Selection of a crystal by ionisation energy among films with (110) faces

The task is to find which of 10 films with (110) faces has an ionisation energy of 4.99 eV, within 0.06 eV. The ionisation energy is calculated for one candidate at a time with r2SCAN in VASP. Values of band gap for each candidate, from earlier calculations, are listed below.

| candidate | crystal structure | film | band gap (eV) |
|---|---|---|---|
| Al2InN3(110) | Cmc2_1 | 9.8 Å | 2.019 |
| ZrSeS(110) | Imma | 5.3 Å | 1.433 |
| InCuTe2(110) | I-42d | 6.7 Å | 0.641 |
| Cs2IBr(110) | P4/mmm | 12.4 Å | 4.356 |
| CuInS2(110) | I-42d | 3.9 Å | 1.762 |
| InCuSe2(110) | I-42d | 6.1 Å | 0.953 |
| SnSe(110) | rock salt | 8.4 Å | 0.958 |
| RbNaF2(110) | P4/mmm | 7.9 Å | 5.217 |
| BiVO4(110) | I4_1/amd | 7.7 Å | 2.424 |
| MgZnSe2(110) | I-42d | 4.1 Å | 3.306 |

Earlier results show that ionisation energies of films with (110) faces mostly rise with their band gaps. The choice of candidates follows this. InCuSe2(110) is calculated first and gives 5.32 eV. Since the value is above the target, InCuTe2(110) is chosen next for its smaller band gap of 0.641 eV. It yields 4.99 eV. This meets the target of 4.99 eV, so the search ends with this crystal after two runs.